**ZrB2 (P6/mmm): setting the entropy at 298 K by changing the pressure**

The target is an entropy at 298 K of 11.8 J/(K·mol of atoms) for ZrB2 (P6/mmm), with a tolerance of 0.1 J/(K·mol of atoms). The pressure is varied, and each setting is calculated with PET-OMAD-S in UPET. Only the values 0, 2.5, 5, 7.5 and 10 GPa can be sampled in the calculations.

The search begins at 0 GPa, which gives 12.8 J/(K·mol of atoms). Run one used the outermost setting, and the value came out too high. The remaining settings are all on one side. The search moved to 5 GPa. This run gave 12.3 J/(K·mol of atoms).

A straight line through the last two runs reaches the target at about 10.0 GPa. The nearest available setting is 10 GPa, which gives 11.8 J/(K·mol of atoms). This meets the target of 11.8 J/(K·mol of atoms) within the tolerance. The search ends.